Reaching a set lattice parameter b in Ti3NbSi2Ge2 (Pmmm) by changing the pressure

Target: a lattice parameter b of 4.4800 Å for Ti3NbSi2Ge2 (Pmmm), with a tolerance of 0.0100 Å. We vary the pressure and calculate each case with r2SCAN+rVV10 in VASP. Any run has to use one of 0, 4, 8 and 16 GPa. Settings in between are not available.

The first run, at 0 GPa, gives 4.5562 Å.

So far the result is too high. The physics helps here: pressure usually shortens the lattice parameters. Following that, we run 4 GPa and obtain 4.4833 Å.

That is inside the tolerance. No further runs are needed.